Problem: which of 8 lithium vacancies has a defect formation energy of 5.069 eV, within 0.100 eV? We calculate the defect formation energy one candidate at a time, with PBEsol in SIESTA 5.4.2. Earlier calculations give the outward shift of the neighbours of each candidate. The table below lists these values.

```
candidate,crystal structure,defect,mean outward shift of neighbours (Å)
Li,bcc,"Li vacancy, cell of 53 atoms",-0.2
Li5Tl2,R-3m,"Li vacancy (site 2 of 3), cell of 27 atoms",0.0
Li3Sb,Cu3Au type,"Li vacancy (site 1 of 2), cell of 31 atoms",0.0
Li5PCl2,P2/m,"Li vacancy (site 1 of 5), cell of 31 atoms",-0.1
LiO,P-62m,"Li vacancy (site 1 of 2), cell of 35 atoms",0.1
Li2O,R-3m,"Li vacancy, +1.6% biaxial strain in the (111) plane, cell of 23 atoms",0.1
Li5BrCl4,Immm,"Li vacancy (site 3 of 3), cell of 29 atoms",0.0
Li4AgF5,C2/m,"Li vacancy (5-fold site), cell of 29 atoms",0.2
```

For lithium vacancies, earlier results link the outward shift of the neighbours to the defect formation energy. A larger outward shift of the neighbours mostly comes with a higher defect formation energy. The search follows this trend.

First we take the Li vacancy in Li2O. Its defect formation energy is 0.827 eV.

The last result lies below the target. We pick the Li vacancy in Li4AgF5, since its outward shift of the neighbours of 0.2 Å is larger. Its result is 5.090 eV.

That is close enough to 5.069 eV. This crystal is our answer.